# Adjusting pressure to reach a chosen volume per atom in GaIn5As3N3 (P3m1)

Which pressure brings the volume per atom of GaIn5As3N3 (P3m1) to 15.483 Å³, within 0.100 Å³? Calculations with PBEsol, done in VASP, settle this. The choice of setting is limited to 0, 5, 10 and 20 GPa.

The search starts at 0 GPa. The result is 16.799 Å³. The value is too high. We know that pressure lowers the volume per atom. So we move to 5 GPa. The result is 16.079 Å³.

Drawing a straight line through the last two results points to about 9.1 GPa. The next run is at 10 GPa, the nearest possible. It gives 15.507 Å³. The target 15.483 Å³ is met within the tolerance. The search ends here.